The target is a density of 4.4 g/cm³, with a tolerance of 0.3 g/cm³. There are 14 crystals of space group P-6m2 that contain nitrogen to choose from. Each density comes from a PET-OMat-S calculation in UPET. The mean atomic masses of all candidates are known in advance. They are shown below.

```
candidate  mean atomic mass (u)
Al5W2N7                    42.9
TaNb7N8                    59.0
GaAlN2                     31.2
TaNbVN3                    61.1
TiVMo2N4                   43.3
TaNbN2                     75.5
ZrVN2                      42.5
TiTa2CN2                   75.0
Zr2Ta2VN5                  66.5
TaV4N5                     45.5
Ti2CN                      30.4
MgSnN2                     42.8
Ta2W3CN4                   98.1
TiTaNbN3                   60.6
```

Candidates are chosen with one trend in mind. In earlier results for crystals of space group P-6m2 that contain nitrogen, those with a higher mean atomic mass mostly show a higher density.

The search starts with ZrVN2. The result is 6.9 g/cm³. This is too high. So a crystal with a lower mean atomic mass is next: Ti2CN, with 30.4 u. It gives 4.3 g/cm³. This matches the target of 4.4 g/cm³ within the tolerance. The search ends with this crystal.